# Finding the number of layers that gives CdCl2 (R-3m) the minimum direct gap I want

The aim is to locate the number of layers for which the minimum direct gap of CdCl2 (R-3m) comes to 3.35 eV within 0.02 eV, using LDA (VWN) in FLEUR MaX-R8.1. The geometries used here come from an earlier relaxation with PBE+D3(BJ). We can run the calculation at 1, 2, 3 and 4 layers and at no other setting.

At 1 layer, the first result is 3.68 eV.

The first run used the setting at the very end of the range, and its result was too high, so the search continued with the settings on the only side left, beginning with 2 layers. It gave 3.44 eV.

Continuing in the same direction to 3 layers, since the previous step did not go far enough, gives 3.35 eV.

The result is within the tolerance, which ends the search after three runs.